Find, with PBE+D3(BJ) in the unnamed plane-wave code, the biaxial strain in the (0001) plane that gives W2SeS3 (P3m1) an in-plane stress of 2.15 GPa within 0.30 GPa. Runs can be made at -1, -0.5, +0.5 and +1 % only.

First, at -0.5 %, the result is -1.45 GPa. So far the value is too low, and more stretching needs more tensile stress. This points to +1 %, giving 2.74 GPa.

The target lies between the results at -0.5 % and +1 %, so +0.5 % comes next and gives 1.39 GPa. The target 2.15 GPa lies between the results for +0.5 % and +1 %, but neither is within the tolerance. Closest is +1 %, with 2.74 GPa. A straight line between the two reaches the target at about +0.78 %.